Adjusting pressure to reach a target mean nearest-neighbour distance for Ti2TaSnSe8 (P2/m)

The aim here is to find the pressure for which Ti2TaSnSe8 (P2/m) has a mean nearest-neighbour distance of 2.5741 Å, to within 0.0010 Å. Calculations were carried out with VASP at the r2SCAN+D3(BJ) level. Runs are available at 0, 1, 2 and 4 GPa and at no other settings.

The first run, at 0 GPa, gives 2.5833 Å. Because pressure usually brings the atoms closer together, a result that is too high points towards 2 GPa. The calculation at that setting gives 2.5711 Å. As the target falls between the results for 0 GPa and 2 GPa, the next run was placed at 1 GPa. The value obtained is 2.5770 Å. Between the neighbouring settings 1 GPa and 2 GPa the result passes through the target of 2.5741 Å, but neither setting itself comes within the tolerance. The best available result is therefore that for 1 GPa, 2.5770 Å. On a linear interpolation, the target corresponds to about 1.5 GPa.

All runs described above are summarised below, in the order in which they were performed.

| pressure (GPa) | mean nearest-neighbour distance (Å) |
|---|---|
| 0 | 2.5833 |
| 2 | 2.5711 |
| 1 | 2.5770 |